# The volume per atom of HfNb3O8 (Immm) and the biaxial strain in the (010) plane needed to hit the target

To see where the volume per atom of HfNb3O8 (Immm) comes to 12.81 Å³ within 0.03 Å³, I varied the biaxial strain in the (010) plane and calculated each case with MACE-MPA-0 in MACE. Runs are possible only at 0, +1.2, +2.4 and +3.6 %.

Starting at 0 %, I got a value of 12.41 Å³. The last result was too low, and since stretching a crystal usually gives it more volume, +1.2 % was the sensible next setting. That run gave 12.60 Å³. A linear estimate from the two latest runs gives about +2.5 %. The nearest available setting is +2.4 %, and there the result was 12.80 Å³. That falls within the tolerance, so I did not need further runs. It took three runs in all.